# Finding the share of Mg replaced by Cd that gives MgSe (zinc blende) a chosen lattice parameter a

Our question: at what share of Mg replaced by Cd does the lattice parameter a of MgSe (zinc blende) reach 6.06 Å, within 0.01 Å? We answer it with PBEsol calculations in VASP. The answer must come from the settings we can actually run. Those are 0, 25, 50, 75 and 100 %, and only those.

Run one, at 100 %, gives 6.09 Å. The first run sat at the edge of the available settings. Its result was too high, so every remaining candidate lies on one side. We try 50 % and get 6.01 Å. Draw a straight line through the last two runs. It reaches the target at about 81 %. The nearest available setting is 75 %. It gives 6.05 Å. This is within the tolerance, and the search ends. In total we made three runs.